**Finding the strain along [100] under uniaxial stress that gives B3PN2 (Imm2) a prescribed band gap**

At what strain along [100] under uniaxial stress does the band gap of B3PN2 (Imm2) come to 0.963 eV? A result within 0.020 eV is accepted, and each run is made with BLYP+D3(BJ) in SIESTA. Prior to these calculations, each crystal structure was relaxed with r2SCAN. It is assumed that runs are possible at -1.6, -0.8, 0, +0.8 and +1.6 % and at no other settings.

A first run is made at 0 %, and a value of 1.200 eV is obtained.

This is too high, and from a single run the direction of the next step cannot be known. A second run is therefore made at -0.8 %, giving 1.094 eV.

The linear estimate from the last two runs is about -1.79 %. Since -1.6 % is the nearest available setting, it is chosen, and it gives 0.974 eV.

This is within the tolerance, and the search is ended.